For Zn3CdTe2S2 (Cmm2), we search for the biaxial strain in the (010) plane that brings the density to 4.966 g/cm³ within 0.010 g/cm³. Each run is a PBE+D3 calculation in SIESTA. The choice is limited to -2, -1, 0, +1 and +2 %. Runs at other settings are not possible.

The search begins at -2 %, with a result of 5.168 g/cm³. The result so far is too high, and stretching a crystal usually lowers its density. On that basis the search continues with 0 %, which returns 5.053 g/cm³. The last step went the right way but not far enough, so we go on to +2 %. It gives 4.934 g/cm³. The last two points, joined by a straight line, suggest about +1.5 %. We take the nearest available setting, +1 %, which gives 4.995 g/cm³. Neither +1 % nor +2 % gives a result within the tolerance, although the target of 4.966 g/cm³ lies between them and they are adjacent among the available settings. The closer of the two is +1 %, with 4.995 g/cm³. Drawing a straight line between their results gives an estimate of about +1.5 % for the target.